Calculations with r2SCAN in VASP 6.6.1 are used to search 13 point defects in crystals that contain scandium for one whose defect formation energy comes to 12.6 eV, allowing a deviation of 0.5 eV, with one candidate calculated at a time. Previous calculations supply the outward shift of the neighbours of all candidates considered here, which are listed in the following table.

```
candidate   crystal structure                                                     defect  mean outward shift of neighbours (Å)
Y2ScAlO6                  R-3                               Al vacancy, cell of 39 atoms                                 0.149
ScZrAgS4                 Imma  S vacancy (next to 1 Ag, 1 Sc and 2 Zr), cell of 27 atoms                                -0.429
Sc5AlN6                  P2/m                 Sc vacancy (site 2 of 3), cell of 23 atoms                                 0.095
Sc3GaIn4N8               P3m1          In-on-Sc antisite (site 2 of 3), cell of 48 atoms                                 0.065
Y2ScAlN4                  R3m                               Sc vacancy, cell of 31 atoms                                 0.122
YScSi2O7                   C2                  O vacancy (site 2 of 4), cell of 32 atoms                                -0.192
Sc4AlN5                  C2/m        N vacancy (next to 2 Al and 4 Sc), cell of 29 atoms                                 0.080
ScInSi2O7                  C2                  O vacancy (site 1 of 4), cell of 32 atoms                                -0.102
YSc2In2N5                 R3m           Y-on-Sc antisite (site 2 of 2), cell of 30 atoms                                 0.067
Sc3AlN4                  C2/m        N vacancy (next to 1 Al and 5 Sc), cell of 31 atoms                                 0.075
Sc2AlInN4                P2/m                        Sc-on-In antisite, cell of 32 atoms                                -0.041
ScInN2                   P3m1                 Sc vacancy (site 2 of 3), cell of 35 atoms                                 0.147
YScN2                  P4/mmm                                Y vacancy, cell of 31 atoms                                 0.100
```

For point defects in crystals that contain scandium, earlier results indicate that a larger outward shift of the neighbours mostly comes with a higher defect formation energy. This relation is used to direct the search. For the first candidate, the In-on-Sc antisite in Sc3GaIn4N8, the result is 3.8 eV. The result lies below the target, so the next candidate should have a larger outward shift of the neighbours. This is the Al vacancy in Y2ScAlO6, whose outward shift of the neighbours is 0.149 Å, and it yields 13.2 eV. The last two results, joined by a straight line, point to an outward shift of the neighbours of about 0.144 Å. The search therefore continues with the Sc vacancy in ScInN2, whose outward shift of the neighbours of 0.147 Å is the closest among those left, and obtains 9.6 eV. After three runs, the search ends without a match. Taken together with the rule that guided the selection, the results so far place the wanted crystal at an outward shift of the neighbours between 0.147 Å and 0.149 Å, yet none of the candidates still untried falls within that interval. The closest result obtained was that of the Al vacancy in Y2ScAlO6, at 13.2 eV.